Which of 9 crystals of space group P-42m has a maximum zone-centre phonon frequency without LO shift of 148 cm⁻¹, within 20 cm⁻¹? We calculate the maximum zone-centre phonon frequency without LO shift with PET-OMat-S in UPET, one candidate at a time. We already have the mean atomic mass for all candidates, as listed below.

| candidate | mean atomic mass (u) |
|---|---|
| Cd3Cu3P4 | 65.2 |
| Mg2CdCu3Sb4 | 83.9 |
| In4SbAs2P | 95.2 |
| ScAlGa2N4 | 33.4 |
| YAlGa2N4 | 38.9 |
| GeSnPb14 | 193.3 |
| Zn2CdP2 | 61.0 |
| Zn2CdHgTe4 | 119.3 |
| Co8GeN | 55.8 |

We can narrow the search with a trend seen in earlier results for crystals of space group P-42m: those with a higher mean atomic mass mostly have a lower maximum zone-centre phonon frequency without LO shift. A first calculation for ScAlGa2N4 gives 676 cm⁻¹. The value lies above the target. We therefore choose a crystal with a higher mean atomic mass, namely Zn2CdHgTe4 (119.3 u), which gives 161 cm⁻¹. This result meets the tolerance, so this crystal is the one we wanted.